Determination of the share of In replaced by Al at which In4SbAsP2 (Pm) attains a target density

It was to be determined at which share of In replaced by Al the density of In4SbAsP2 (Pm) comes to 5.32 g/cm³ within 0.10 g/cm³. Calculations were performed with UPET at the PET-OMAD-S level. No runs can be carried out except at 0, 25, 62.5, 87.5 and 100 %.

Initially, 87.5 % was used, and 3.60 g/cm³ was obtained. The first value lies below the target. To establish which way to proceed, a second run was carried out at 100 %. The result was 3.30 g/cm³. The last two results, joined by a straight line, place the target at about 16 %. At 25 %, the nearest setting available, 4.87 g/cm³ was obtained. According to a straight line through the last two runs, the target lies at about 4 %. The closest setting available, 0 %, gave 5.27 g/cm³. The tolerance is met, and the search is concluded with four runs in total.

The complete sequence of runs is given in the following table.

\begin{tabular}{lr}
\hline
share replaced (\%) & density (g/cm³) \\
\hline
87.5 & 3.60 \\
100 & 3.30 \\
25 & 4.87 \\
0 & 5.27 \\
\hline
\end{tabular}